The task: find one of 16 crystals of space group Amm2 whose volume per atom is 24.227 Å³, within 0.800 Å³. We calculate candidates one by one with PBEsol in VASP 6.6.1. Each candidate comes with a known mean atomic mass, listed below.

```
candidate    mean atomic mass (u)
CsKPb2Br6                     107
LaNbPb2O6                      74
Ta3W3B2P2                     118
KScZr2O6                       36
Hf2InTlO6                      77
AlB3P2N2                       19
Na2PdBr3Cl                     61
Cd3PbSe4                      108
CaGeSnPb5O2                   130
Zn3CdTe2SeS                    84
HfCoSi4                        58
CaTaNb2O6                      50
Cr3Fe3Ge2                      59
Y2Mg3Cd5                       81
Mo6BC3                         62
Zn3Ga2Ag3                      82
```

The choice follows a trend from earlier results for crystals of space group Amm2: a higher mean atomic mass mostly comes with a larger volume per atom.

The first candidate is KScZr2O6. Its volume per atom comes out as 13.951 Å³. Too low. LaNbPb2O6 has a higher mean atomic mass, 74 u. Its result is 17.555 Å³. The result lies below the target. The next candidate needs a higher mean atomic mass. We take CsKPb2Br6 (107 u) and get 38.347 Å³. We draw a straight line through the last two points. It predicts the target near a mean atomic mass of 85 u. The closest remaining candidate is Zn3CdTe2SeS (84 u). Its result is 25.673 Å³. A straight line through the last two results puts the target at a mean atomic mass of about 81 u. Y2Mg3Cd5 comes nearest among those left, with 81 u. It gives 23.698 Å³. That matches the target of 24.227 Å³, and we stop here after five runs.